Matching a wanted transverse speed of sound within crystals that contain gallium

Target: transverse speed of sound of 3.912 km/s ± 0.080 km/s among 12 crystals that contain gallium. Candidates are calculated one by one with PBEsol in VASP. The candidates and their mean nearest-neighbour distances, as found in earlier calculations, are as follows.

| candidate | mean nearest-neighbour distance (Å) |
|---|---|
| Ga5As2P3 (R3m) | 2.376 |
| ScAlGaBiO6 (R3) | 1.980 |
| Al2Ga2InAs5 (R3m) | 2.469 |
| GaAl3As4 (Pmm2) | 2.457 |
| Ga2InB2As5 (I-4m2) | 2.284 |
| GaInBN3 (Imm2) | 1.834 |
| Ga3AsN2 (I-4m2) | 2.067 |
| AlGaInN3 (P2_1) | 1.944 |
| GaBAsN (Cm) | 1.806 |
| GaIn3Sb4 (P-43m) | 2.731 |
| Li2AlGaTe4 (I-4) | 2.651 |
| MnGa2O4 (spinel) | 2.007 |

Earlier results for crystals that contain gallium show that those with a larger mean nearest-neighbour distance mostly have a lower transverse speed of sound. This guides the choice of the next candidate. First candidate: GaInBN3, transverse speed of sound 4.005 km/s. Above target. Next is AlGaInN3, with a larger mean nearest-neighbour distance of 1.944 Å: 3.966 km/s. This crystal is the one that was looked for, and the search ends.